Tuning the volume per atom of TiNbGe2 (Amm2) by biaxial strain in the (100) plane

This search finds the biaxial strain in the (100) plane that brings the volume per atom of TiNbGe2 (Amm2) to 16.46 Å³, with a tolerance of 0.02 Å³. All runs were done with PBEsol in the unnamed code. Only the settings -0.75, 0, +0.75 and +1.5 % can be used here, so any value in between has to be judged from these runs.

Starting at 0 %, we obtain 16.19 Å³.

The current value is too low, and stretching a crystal usually gives it more volume. This points to +0.75 % as the next setting. The run gives 16.33 Å³.

The last two runs suggest, by a straight line, a setting of about +1.45 %. At +1.5 %, the closest available, the result is 16.47 Å³.

That meets the target within the tolerance, which ends the search after three runs.